Selecting a crystal by shear modulus among crystals that contain aluminium

Task: among 12 crystals that contain aluminium, find one with a shear modulus of 34 GPa (tolerance 2 GPa). Method: PET-OMat-S, in UPET 0.3.1, one candidate per run. Earlier calculations give the following values of volume per atom for the candidates.

```
candidate      structure  volume per atom (Å³)
Y2Al3GaN6             P1                 12.84
AlCuIr              Pmmm                 16.52
Al3Cu2Pt          P4/mmm                 13.87
AlGaIn2Sb2As2       Pmm2                 29.77
Al4Ni3Cu          P4/mmm                 12.27
AlIn7P8            P-42m                 25.63
Al3In3Co2CuAu         Pm                 17.40
AlGa3SbAsP2           Pm                 23.59
YAlInN3             P3m1                 12.07
Al2GaSbAs2          P3m1                 25.81
Y4AlGaSb6             Pm                 29.94
AlFeCoNi            P4mm                 11.77
```

Earlier results for crystals that contain aluminium show that those with a larger volume per atom mostly have a lower shear modulus. This guides the choice among the candidates.

Starting with YAlInN3, the shear modulus comes out as 81 GPa. Above the target, so the choice moves to a larger volume per atom. Al2GaSbAs2 (25.81 Å³) gives 33 GPa. The target is 34 GPa, and this crystal meets it. Total: two runs.